## Notes on biaxial strain in the (0001) plane and the target minimum direct gap of Mg2ZnO3 (P-3m1)

The minimum direct gap of Mg2ZnO3 (P-3m1) should come to 5.579 eV (tolerance 0.008 eV). The biaxial strain in the (0001) plane is varied, and each setting is calculated with GLLB-SC in GPAW 26.7.0. The crystal structures were relaxed beforehand with PBEsol. We can set up runs at -0.75, 0, +0.75 and +1.5 % and at no other setting.

The first setting tried is 0 %, which gives 5.698 eV. Since the value is too high and the trend is unknown, a test run follows at +1.5 %: 5.584 eV. Target reached, and the search ends after two runs.